Calculations with PBEsol in Quantum ESPRESSO were used to find the strain along [1-100] under uniaxial stress at which Zn2TeS (P3m1) attains a volume per atom of 23.177 Å³, within 0.010 Å³. The settings available for the runs are limited to -2.25, -1.5, -0.75 and 0 %.

The search was begun at 0 %, where 23.401 Å³ was obtained. The result up to this point was too high. This, together with the fact that stretching a crystal usually gives it more volume, led to −1.5 % being calculated next, and 23.249 Å³ was obtained. A linear estimate from the last two runs places the target near −2.21 %. The run was made at −2.25 %, the closest setting available, and gave 23.175 Å³. This result is within the tolerance, so the search was concluded.